Here the aim was a band gap of 6.72 eV, within 0.20 eV, among 10 crystals that contain silicon. Each candidate was calculated in turn at the HSE06@PBE level in GPAW 26.7.0. Prior to these calculations, all structures were relaxed with r2SCAN.

Already known for all candidates, the mean atomic mass is shown below.

```
candidate     structure  mean atomic mass (u)
Si3GeO8              P3                 23.74
ZrSiO4           Pmn2_1                 30.55
Hf2SiSnO8         I-4m2                 52.65
Si4Ge5Sn           Imm2                 59.42
Mg3SiTe           Pm-3m                 45.72
ZrHf5Si2O16       I-4m2                 53.99
NaAlSi2O6          C2/c                 20.21
Si7Sn              C2/m                 39.41
Zr3Hf3Si2O16       F222                 46.72
Si3SnO8              P2                 27.58
```

The choice of the next candidate was based on earlier results for crystals that contain silicon, in which a higher mean atomic mass mostly accompanies a smaller band gap.

1. With NaAlSi2O6 as the first candidate, the band gap is 7.44 eV.
2. Next, Si3GeO8 was chosen for its higher mean atomic mass of 23.74 u, since the previous value was too high. It yields 6.72 eV.

Since its value matches the target of 6.72 eV within the tolerance, this crystal is the one that was looked for.